**Progress on a search of crystals of space group Pnma by mean nearest-neighbour distance**

We are looking for a crystal among 11 crystals of space group Pnma whose mean nearest-neighbour distance is 2.406 Å, to within 0.040 Å. Each candidate is calculated with r2SCAN+rVV10 in VASP, one after the other. The following table lists the mean atomic mass of each candidate, known before the search.

| candidate | mean atomic mass (u) |
|---|---|
| GeS | 52.34 |
| GaInO3 | 46.51 |
| PtSi | 111.58 |
| BiSI | 122.65 |
| SnTe | 123.16 |
| GeICl | 78.33 |
| SnICl | 93.69 |
| PbICl | 123.18 |
| BiSeI | 138.28 |
| YGaO3 | 41.33 |
| SnCl2 | 63.20 |

For crystals of space group Pnma, previous results suggest that the mean atomic mass and the mean nearest-neighbour distance tend to rise together: a higher mean atomic mass mostly means a larger mean nearest-neighbour distance. The search makes use of this.

We started with GeICl, which gives 2.502 Å. Too high. We therefore moved to a lower mean atomic mass and took SnCl2, with 63.20 u. It yields 2.678 Å. For SnCl2 the value went the wrong way, which shows that the mean atomic mass alone does not decide the outcome. Since the value is too high, we picked YGaO3, which has a lower mean atomic mass of 41.33 u. The result is 2.029 Å. The last two results define a straight line that reaches the target at a mean atomic mass of about 54.03 u. Among those left, GeS is closest (52.34 u), and its result is 2.427 Å. This is within the tolerance, so this crystal is the one sought.